Search over thickness of a film with (111) faces for a target density of states near the Fermi level of Ni (fcc)

For Ni (fcc), the question was at which thickness of a film with (111) faces its density of states near the Fermi level would equal 1.717 states/eV per atom, within 0.004 states/eV per atom. It was answered with PBEsol calculations run in Quantum ESPRESSO. No runs were possible at settings other than 6, 10, 14 and 18 Å.

The first run, at 18 Å, gave 1.705 states/eV per atom. The value from the first run, made at the edge of the available settings, was too low. This left settings on one side only. 14 Å came next and gave 1.715 states/eV per atom. Since this lay within the tolerance, the search was complete.